**Screening films with (110) faces that contain oxygen by ionisation energy**

We want to find, among 14 films with (110) faces that contain oxygen, a crystal whose ionisation energy is 6.4 eV, allowing 0.1 eV. The ionisation energy is calculated for one candidate after another with PBEsol in VASP. For each candidate the band gap is known from earlier calculations, and the values are as follows.

| candidate | crystal structure | film | band gap (eV) |
|---|---|---|---|
| TaNO(110) | P2_1/c | 7.0 Å | 1.72 |
| ZrSiSeO3(110) | – | 9 Å, Se at the surface | 1.25 |
| Cd2As2O7(110) | C2/m | 16.4 Å | 1.84 |
| Ca2Ti2MnO8(110) | C2/m | 15.6 Å | 1.73 |
| ZnBeO2(110) | I-42d | 4.5 Å | 2.80 |
| CaSO4(110) | F-43m | 9.0 Å | 4.21 |
| Ba2MgSO6(110) | Fm-3m | 5.5 Å | 1.46 |
| Ba2YTaO6(110) | Fm-3m | 6.0 Å | 2.26 |
| ZrSiO4(110) | – | 9 Å, O at the surface | 4.29 |
| TiO2(110) | rutile | 16.2 Å | 1.64 |
| Ca2Ge3O8(110) | C2/m | 10.3 Å | 3.02 |
| HfTiO4(110) | Pmc2_1 | 10.7 Å | 3.15 |
| ZnO(110) | zinc blende | 6.5 Å | 1.33 |
| Mg3Zn2O5(110) | I4/mmm | 8.5 Å | 1.80 |

For films with (110) faces that contain oxygen, earlier results suggest that where the band gap is larger, the ionisation energy is mostly higher as well. That points us toward the next candidate.

For Mg3Zn2O5(110), the first candidate, the ionisation energy is 4.8 eV. We are below the target, so we move to a larger band gap and take HfTiO4(110) (3.15 eV). The result is 7.4 eV. If we draw a straight line through the last two results, the target falls at a band gap of roughly 2.63 eV. The closest candidate left is ZnBeO2(110), at 2.80 eV, which yields 6.3 eV. This is the crystal we were looking for, and the search ends here.